# Share of P replaced by Sb needed for a given density in GaIn3P4 (P-43m)

The density of GaIn3P4 (P-43m) is to be brought to 5.078 g/cm³, within 0.060 g/cm³, by varying the share of P replaced by Sb. Each run is a PET-MAD-S 1.6 calculation in UPET. The accessible settings are limited to 0, 25, 50, 75 and 100 %.

Starting at 100 %, the result is 5.598 g/cm³. With the first run at the edge of the range already too high, the remaining candidates all lie on one side. The next is 50 %, with 5.229 g/cm³.

A straight line through the last two runs reaches the target at about 30 %. The nearest available setting is 25 %, which gives 4.951 g/cm³. The target 5.078 g/cm³ lies between the results of the neighbouring settings 25 % and 50 %, yet both miss the tolerance. Closest: 25 %, giving 4.951 g/cm³. Linear interpolation puts the target at about 36 %.